**Selecting among crystals that contain tellurium by their shortest interatomic distances**

Which of 12 crystals that contain tellurium reaches a shortest interatomic distance of 2.969 Å within 0.010 Å? I address this with PBE+D3(BJ) calculations in the unnamed code, one candidate after another.

The mean atomic mass is already known for every candidate and is listed below.

```
candidate             mean atomic mass (u)
TiTe2 (CdI2 type)                    101.0
BiTe (P-3m1)                         168.3
PtTe2 (P-3m1)                        150.1
MoTe2 (P6_3/mmc)                     117.0
CdTe (rock salt)                     120.0
Sb2Te3 (tetradymite)                 125.3
Bi2Te3 (tetradymite)                 160.2
GeSb4Te7 (P-3m1)                     121.1
Ge2Sb2Te5 (P-3m1)                    114.1
Bi4Te3 (R-3m)                        174.1
GeSb2Te4 (R-3m)                      118.1
SnSb2Te4 (R-3m)                      124.7
```

I guide the selection by a trend seen in earlier results for crystals that contain tellurium: a higher mean atomic mass mostly comes with a larger shortest interatomic distance.

A first calculation for CdTe yields 3.012 Å. Since the value is too high, the next candidate should have a lower mean atomic mass. I take Ge2Sb2Te5 (114.1 u), which yields 2.832 Å. A straight line through the last two results puts the target at a mean atomic mass of about 118.6 u. Of the remaining candidates, GeSb2Te4 (118.1 u) comes closest and gives 2.965 Å. I therefore take this crystal as the one I was looking for, since its result meets the target within the tolerance. In total I made three runs.